I am searching for the biaxial strain in the (001) plane that brings the band gap of MgTaNbO6 (P-42_1m) to 2.547 eV, within 0.010 eV. Each run is a PBEsol calculation in VASP. My runs have to be done at one of -3.6, -2.4, -1.2 and 0 %.

At 0 % the result is 2.426 eV. My starting point was already at the end of the range, and the result there was too low. That leaves only one direction to go, so the next run was -1.2 %, which gave 2.474 eV. The last step went the right way but not far enough, so I went further, to -2.4 %. It gives 2.544 eV. Good enough: the result is within tolerance, and I made three runs in total.